This brief records a search for the biaxial strain in the (010) plane that brings the volume per atom of WMo3S8 (Imm2) to 17.00 Å³, to within 0.05 Å³, using PBE+D3(BJ) as implemented in VASP 6.6.1. The runs were restricted to -1.2, 0, +1.2 and +2.4 %, and no other settings can be evaluated.

A first calculation is made at 0 %, with the result 17.30 Å³. At this stage the result is too high. It is known that stretching a crystal usually gives it more volume. The search therefore moves to -1.2 %, where the value is 16.97 Å³.

With this result inside the tolerance, the search stops. Interpolation between the calculated points gives about -1.09 % for a value of exactly 17.00 Å³.